This search targets a minimum direct gap of 3.63 eV, within 0.01 eV, for ScAl2InO6 (R3). The variable is the biaxial strain in the (0001) plane, and PBEsol calculations in GPAW 26.7.0 supply each value. Runs are available at -3, -2, -1 and 0 % and at no other settings.

We begin at 0 % and obtain 3.49 eV. With the first run at the edge of the range and its value too low, every remaining candidate lies on one side. The search turns to −2 % and obtains 3.72 eV.

A straight line through the last two runs reaches the target at about −1.2 %. The nearest available setting is −1 %, and it gives 3.63 eV. This is within the tolerance of the target value, so the search ends.